The task was to identify which of 11 crystals that contain antimony has a minimum direct gap of 1.3 eV within 0.1 eV. The minimum direct gap was computed successively for individual candidates with HSE06+D3(BJ) in VASP 6.6.1. The crystal structures had previously been relaxed with PBE+D3(BJ). The mean atomic mass of each candidate is already known and is listed below.

| candidate | structure | mean atomic mass (u) |
|---|---|---|
| Sb4Se3S3 | Pm | 82.01 |
| SbAsF6 | Pm | 38.83 |
| Sb4Te3Se3 | Cm | 110.68 |
| Bi3SbTe6 | Cm | 151.43 |
| BiSbTe2Se | P2_1/m | 132.98 |
| BiSbTe3 | R3m | 142.71 |
| Bi2Sb2Te2Se3S | Pm | 118.57 |
| BiSbS3 | Cm | 85.38 |
| BiSb3Te6 | Pm | 133.99 |
| Sb2Se3 | Pnma | 96.09 |
| BiSbBr6 | C2 | 101.27 |

Among crystals that contain antimony, a higher mean atomic mass has mostly been found together with a smaller minimum direct gap in earlier results, and the selection of candidates was guided accordingly.

1. We began with Bi3SbTe6, for which the minimum direct gap is 0.4 eV.
2. Since the result is too low, BiSb3Te6, whose mean atomic mass is lower at 133.99 u, was calculated next, giving 0.3 eV.
3. Contrary to the rule of thumb, the result for BiSb3Te6 moved away from the target, indicating that the mean atomic mass is not the only factor. As the result falls short of the target, we turned to a crystal with a lower mean atomic mass, namely Bi2Sb2Te2Se3S (118.57 u), which yields 0.9 eV.
4. A straight line through the two most recent results meets the target at a mean atomic mass near 108.29 u. The nearest remaining candidate, Sb4Te3Se3 with 110.68 u, gives 0.2 eV.
5. The value for Sb4Te3Se3 departs further from the target, against the expected trend, so the mean atomic mass evidently does not determine the outcome alone. As the result falls short of the target, we turned to a crystal with a lower mean atomic mass, namely Sb2Se3 (96.09 u), which yields 1.3 eV.

As this value matches the target within the tolerance, the search ends with this crystal, after five runs in total.